We have 12 crystals that contain gallium. We want one with a formation energy of −1.7887 eV/atom, give or take 0.0800 eV/atom. Each candidate is calculated in turn with PBEsol in Quantum ESPRESSO. For each candidate, the mean atomic mass is already known:

\begin{tabular}{lr}
\hline
candidate & mean atomic mass (u) \\
\hline
Al3GaIn8P12 (P1) & 60.0 \\
Ga2O3 (Pbcn) & 37.5 \\
Ga3In3As5P (P1) & 79.9 \\
NaGaGe2O6 (C2/c) & 33.4 \\
GaFe3P (Pm-3m) & 53.6 \\
Ga2AsN3 (R3) & 42.7 \\
AlGaIn4N6 (Pm) & 53.3 \\
AlGaSbAs (Pmm2) & 73.3 \\
AlGaPN (Pmn2\_1) & 35.4 \\
Ga2CuAgO4 (P-6m2) & 46.9 \\
Ga5SbAs2P2 (R3m) & 68.2 \\
LiGa2Ru (Heusler) & 61.9 \\
\hline
\end{tabular}

Earlier results for crystals that contain gallium show a trend. Those with a higher mean atomic mass mostly have a higher formation energy. We use this to guide the choice.

The search begins with Ga5SbAs2P2, which gives −0.2673 eV/atom.

We are above the target. We pick a crystal with a lower mean atomic mass. That is AlGaPN, with 35.4 u, and it gives −0.4772 eV/atom.

Too high. The next choice is NaGaGe2O6, whose mean atomic mass is lower, at 33.4 u. Its result is −1.8381 eV/atom.

That crystal meets the target of −1.7887 eV/atom. The search ends after three runs.